Which of the sheets that contain nitrogen has the wanted energy above the bulk

We search 9 sheets that contain nitrogen for one with an energy above the bulk of 0.261 J/m². A deviation of up to 0.010 J/m² is accepted. Each candidate is calculated in turn with r2SCAN+D3(BJ) in VASP.

For each candidate, earlier calculations provide the layer spacing. The table collects these values.

| candidate | form | layer spacing (Å) |
|---|---|---|
| B2AsN | 2 layers | 4.52 |
| ZrIN | 2 layers | 9.51 |
| SnH4N2F2 | 2 layers | 4.84 |
| ZrBrN | 3 layers | 8.72 |
| ZrNCl | 2 layers | 9.22 |
| ZrHf2TiBr4N4 | 2 layers | 8.61 |
| AgNO2 | 2 layers | 3.50 |
| B4PN3 | 3 layers | 3.91 |
| W2N3 | 3 layers | 7.71 |

Among sheets that contain nitrogen, a larger layer spacing mostly goes with a lower energy above the bulk. Earlier results show this. We use it to choose the next candidate.

The search begins with AgNO2, which gives 0.560 J/m².

This result is too high. A crystal with a larger layer spacing is tried next. That is ZrHf2TiBr4N4, with a layer spacing of 8.61 Å. It gives 0.261 J/m².

This is within the tolerance of the target. This crystal is the one we were looking for.